Tuning the maximum zone-centre phonon frequency without LO shift of PtTe2 (single layer) by biaxial strain in its plane

At which biaxial strain in its plane does the maximum zone-centre phonon frequency without LO shift of PtTe2 (single layer) come to 172.5 cm⁻¹? The tolerance is 0.5 cm⁻¹. Runs are done with revPBE in GPAW. The choice is limited to 0, +1, +2 and +4 %. Runs at other settings are not possible.

The search starts at +1 %, which gives 170.3 cm⁻¹. The value lies below the target. A second run at +4 % should show the direction. It gives 162.6 cm⁻¹. By a straight line through the last two results, the target lies near +0.1 %. 0 % is the closest setting available. It yields 172.5 cm⁻¹. The target was 172.5 cm⁻¹. This result is within the tolerance. No further runs are needed.